# Tuning the volume per atom of Na2MnGeS4 (I-42m) by biaxial strain in the (110) plane

We want the biaxial strain in the (110) plane at which Na2MnGeS4 (I-42m) has a volume per atom of 19.529 Å³, to within 0.060 Å³. The runs below use PBEsol in GPAW. Keep in mind that the calculations are available at -3.6, -2.4, -1.2 and 0 % and at no other settings.

Starting at 0 %, we obtain 19.712 Å³. At this point the result is too high. It is known that stretching a crystal usually gives it more volume. Following that, the next run uses -2.4 %, and the value there is 19.134 Å³.

Drawing a straight line through the last two results, the target falls at about -0.8 %. The nearest setting we can use is -1.2 %. It gives 19.418 Å³. No setting meets the tolerance. The target of 19.529 Å³ lies between the results for -1.2 % and 0 %, which are neighbours among the available settings, but neither is close enough. The closest is -1.2 %, at 19.418 Å³. A straight line between the two results reaches the target at about -0.7 %.